Here the question is which of 9 crystals of space group C2 that contain oxygen gives a volume per atom of 12.2 Å³. A deviation of 0.2 Å³ is allowed. The volume per atom is calculated candidate by candidate, using PBE+U in VASP 6.6.1.

The table below shows the known mean atomic mass of each candidate.

| candidate | mean atomic mass (u) |
|---|---|
| Li4Cr3AlO8 | 21 |
| V3Mn9O16 | 32 |
| LiFeSb2O7 | 38 |
| Li5Fe7O12 | 26 |
| Ba6Y2Fe4O15 | 54 |
| Mg2VFeO5 | 26 |
| Ca6MnFe3O12 | 30 |
| Li4Mn3AlO8 | 22 |
| Ta2Zn2Cr2O9 | 49 |

The choice is guided by earlier results. In crystals of space group C2 that contain oxygen, the mean atomic mass and the volume per atom mostly rise together. A higher mean atomic mass points to a larger volume per atom.

The search begins with LiFeSb2O7. The volume per atom is 13.4 Å³. This lies above the target. A lower mean atomic mass should help. Ca6MnFe3O12 is taken next, with a mean atomic mass of 30 u. The result is 12.2 Å³. The search ends here. This crystal is the one sought.